The task: find the pressure that gives CdH6C2 (P2_1/c) a volume per atom of 8.82 Å³, within 0.10 Å³. We calculate with HSE06+D3(BJ) in the unnamed code. We can run the calculation only at 0, 2, 4 and 6 GPa.

The first run, at 0 GPa, gives 10.42 Å³.

Our current result is too high. Because pressure lowers the volume per atom, we choose 2 GPa next. That run gives 8.87 Å³. That is close enough to 8.82 Å³, and we stop here after two runs.